**Finding the share of Co replaced by Pd that gives FeCo5 (Cm) a chosen maximum atomic spin moment**

The target is a maximum atomic spin moment of 2.513 μB for FeCo5 (Cm), within 0.040 μB, and the variable to adjust is the share of Co replaced by Pd. Each run was a calculation with PBEsol in VASP. Because the available runs cover just 0, 20, 60, 80 and 100 %, the question can only be answered to the resolution of these settings.

A first run was made at 0 %, and the result is 2.394 μB. The first run used the setting at one end of the available range, and the value it gave was too low. This meant that only the settings on one side of it were left to try, so the next run used 20 %, which gave 2.537 μB. This lies close enough to the target of 2.513 μB, and the search was therefore stopped after two runs.